**Screening crystals that contain molybdenum for a given Fermi velocity**

This search runs through 10 crystals that contain molybdenum one at a time, calculating the Fermi velocity with HSE06 in the unnamed code, until one gives 3.5 ×10⁵ m/s within 0.1 ×10⁵ m/s. The structures used here come from a prior relaxation with r2SCAN.

The candidates and their known mean atomic masses:

```
candidate,structure,mean atomic mass (u)
Ta3Mo,Fm-3m,160
Hf2Mo,I4/mmm,151
V2Mo,I4/mmm,66
MoSiC2,R3m,37
Nb2Mo,I4/mmm,94
TiMo,P4/nmm,72
WMo,P4/nmm,140
VMoN2,P-6m2,44
Pd2Mo,Immm,103
Ti2Mo,I4/mmm,64
```

Earlier results for crystals that contain molybdenum show that those with a higher mean atomic mass mostly have a higher Fermi velocity. This guides the choice of candidates.

1. Run 1: TiMo, with a Fermi velocity of 3.9 ×10⁵ m/s.
2. Too high. A crystal with a lower mean atomic mass is chosen, Ti2Mo (64 u), and gives 3.6 ×10⁵ m/s.

With this result inside the tolerance, the crystal is identified and the search is complete after two runs.